Calculations with v2-sregTM in VASP were made to find at which thickness of a film with (010) faces the minimum direct gap of SrW2O6 (C2/m) would come to 1.653 eV, with a tolerance of 0.010 eV. The atomic positions and cells had been relaxed with HSE06 before the present calculations were made. No settings other than 4.4, 8.8, 13.2 and 17.6 Å could be used for the runs.

A first run was made at 8.8 Å. It gave 1.896 eV. The value was too high. Since one run alone did not indicate the direction, a second one followed at 4.4 Å, giving 2.807 eV. The last step had gone the wrong way, so the next run was made on the other side, at 13.2 Å. It gave 1.651 eV. It fell within the tolerance, so the search stopped at this point.